This search looks for the biaxial strain in the (0001) plane at which the volume per atom of MgGeN2 (R-3m) comes to 10.0 Å³, within 0.1 Å³. Each run uses PBEsol in VASP 6.6.1. Only the values -1.5, 0, +1.5 and +3 % can be sampled in the calculations.

At 0 %, the first run gives 9.5 Å³. The value so far is too low. We know that stretching a crystal usually gives it more volume. The next run therefore used +1.5 %. It gave 9.7 Å³.

From a straight line through the last two points, the target lies at about +3.8 %. The run at +3 % gives 10.0 Å³. The result is within the tolerance, so the search stops. In total we made three runs.